The question is at which biaxial strain in the (001) plane the volume per atom of Ba4FeNiO8 (Pc) reaches 18.01 Å³, within 0.03 Å³. I answered it with CHGNet 0.3.0 calculations in the chgnet package. Runs are possible only at 0, +0.75, +1.5 and +2.25 %.

I started at +2.25 %, which gives 18.07 Å³.

The value so far is too high. Since stretching a crystal usually gives it more volume, the next run was +1.5 %, which gave 17.93 Å³. There is no setting that meets 18.01 Å³ within the tolerance. The results for the neighbouring settings +1.5 % and +2.25 % lie on either side of it, and neither is close enough. +2.25 % is the closer one, at 18.07 Å³. Joining the two results with a straight line gives about +1.93 % for the target.